# The elastic constant C11 of crystals that contain scandium compared with a target value

Which of 9 crystals that contain scandium has an elastic constant C11 of 381.2 GPa, within 8.0 GPa? The elastic constant C11 is calculated with MACE-MPA-0 in MACE, one candidate at a time. The table below lists the volume per atom of each candidate, taken from earlier calculations.

| candidate | structure | volume per atom (Å³) |
|---|---|---|
| Sc2AlInN4 | P-4m2 | 13.8 |
| SrSc2PbO6 | P4/mmm | 14.1 |
| YScTa2O8 | I-4 | 12.1 |
| YSc2Al2N5 | R-3m | 10.9 |
| ScHf4N5 | I4/m | 11.6 |
| ScInO3 | P6_3/mmc | 13.2 |
| ScN | zinc blende | 14.7 |
| ScAs | rock salt | 20.7 |
| Sc3In2N5 | I4/mmm | 12.1 |

Within crystals that contain scandium, the elastic constant C11 has mostly been lower where the volume per atom is larger, according to earlier results. This rule, limited to crystals that contain scandium, steers the choice of candidates. First calculated is Sc3In2N5, and the result is 348.9 GPa. The result falls short, and the next choice is YSc2Al2N5, whose volume per atom of 10.9 Å³ is smaller. It yields 380.7 GPa. This crystal meets the target of 381.2 GPa, and the search stops after two runs.